Calculations with PET-OMat-S, performed in UPET, are used to determine the strain along [0001] under uniaxial stress at which the volume per atom of Co4RuSi10 (R-3m) equals 13.43 Å³ to within 0.01 Å³. Within this study, a crystal can be evaluated at -3, -1.5, 0, +1.5 and +3 % only.

The search begins at 0 %, where the result is 13.30 Å³. The result up to this point is too low. Given that stretching a crystal usually gives it more volume, the setting +1.5 % is examined next. It gives 13.37 Å³. The last two results, joined by a straight line, point to about +2.8 %. Calculation at the nearest available setting, +3 %, returns 13.43 Å³. The target of 13.43 Å³ is thereby met within the tolerance, and the search stops here.

The following table summarises all runs in the sequence in which they were performed.

```
strain (%)  volume per atom (Å³)
0                          13.30
1.5                        13.37
3                          13.43
```